The aim was to find the pressure for which the density of RbLiTa2O6 (Fm-3m) equals 7.53 g/cm³ to within 0.02 g/cm³. To this end, PBEsol calculations were run with VASP 6.6.1. For this search, computations are limited to the settings 0, 2.5, 5, 7.5 and 10 GPa.

The first run, at 0 GPa, gave 7.24 g/cm³.

A value that is too low has been obtained up to this point. Since pressure raises the density, the setting 2.5 GPa is selected next, and the result is 7.32 g/cm³.

The last two results, joined by a straight line, place the target at about 9.1 GPa. At 10 GPa, the nearest setting available, 7.56 g/cm³ was obtained.

The runs at 2.5 GPa and 10 GPa lie on either side of the target. Accordingly, 7.5 GPa was tried next, yielding 7.48 g/cm³.

The search is ended without a suitable setting. For the neighbouring settings 7.5 GPa and 10 GPa, results on either side of 7.53 g/cm³ were obtained, and neither lies within the tolerance. The nearest result, 7.56 g/cm³, was given by 10 GPa. Linear interpolation between the two places the target at about 9.1 GPa.